In this example we ask at which pressure the band gap of Cs2BaPbCl6 (P4/mmm) reaches 2.85 eV, within 0.04 eV. We answer the question with calculations using HSE06@PBE in GPAW 26.7.0. It should be mentioned that the crystal structures were taken from an earlier relaxation with PBE. Only the settings 0, 2, 4 and 6 GPa are available for the calculations.

The first run, at 0 GPa, gives 3.58 eV. Since the first run sat at the edge of the available settings and its value was too high, the remaining settings all lie on one side. Of these, 4 GPa is tried next and gives 3.08 eV. Assuming a straight line through the two most recent points, we expect the target at about 5.8 GPa. The run at 6 GPa, the nearest available setting, gives 2.85 eV. With this result the target is met within the tolerance. In total the search required three runs.

To close this part, the runs are shown once more in a single table, in the order in which they were done.

| pressure (GPa) | band gap (eV) |
|---|---|
| 0 | 3.58 |
| 4 | 3.08 |
| 6 | 2.85 |